The task is to find the pressure that brings the band gap of MgTiO3 (P4mm) to 3.387 eV. A deviation of up to 0.004 eV is accepted. We use r2SCAN in VASP 6.6.1. We can compute results at 0, 2.5, 5 and 10 GPa, and at no other setting.

The first run, at 0 GPa, gives 3.421 eV. The search started from an extreme setting. That run gave a value that was too high. All remaining settings therefore lie on one side. The next choice was 2.5 GPa, which gave 3.398 eV. The value moved the right way but has not reached the target. We continue to 10 GPa. It yields 3.195 eV. The target falls between the values at 2.5 GPa and 10 GPa. A run at 5 GPa, in between, gives 3.389 eV. The value falls within the tolerance. The search took four runs in all.